Search among crystals that contain germanium for a given elastic constant C33

Goal: an elastic constant C33 of 408.05 GPa, within 10.00 GPa, among 15 crystals that contain germanium. One candidate per run, calculated with SevenNet-l3i5 in SevenNet. Earlier calculations give the volume per atom of each candidate:

| candidate | volume per atom (Å³) |
|---|---|
| NiIrGe (P4/nmm) | 13.480 |
| LaTaSiGeO8 (I-4m2) | 12.613 |
| HfGe3Sn4 (P3m1) | 29.928 |
| MgAg4Ge (P-6m2) | 18.372 |
| MgHgGeSnO6 (R3) | 11.916 |
| Ge3Sb4 (P31c) | 31.851 |
| Ni5GeAs (P4/mmm) | 12.277 |
| MnCoMo2Ge2 (P3m1) | 13.773 |
| CeNi2SiGe (I4mm) | 16.081 |
| Ru4Si3Ge (R3) | 13.709 |
| La2MnCoGe2 (P-4m2) | 21.200 |
| Si5Ge2C3 (P3m1) | 13.817 |
| NbGe2 (I4/mmm) | 16.693 |
| GeSnS2 (R-3m) | 22.659 |
| Mn2CoIrGe2 (P-6m2) | 13.534 |

In earlier results on crystals that contain germanium, volumes per atom and elastic constants C33 mostly move in opposite directions, a larger volume per atom going with a lower elastic constant C33. The search relies on this.

First, HfGe3Sn4 is calculated. Its elastic constant C33 is 101.25 GPa.

The result lies below the target, so the search moves to a smaller volume per atom. LaTaSiGeO8, at 12.613 Å³, gives 417.02 GPa.

The crystal therefore meets the target 408.05 GPa, which completes the search.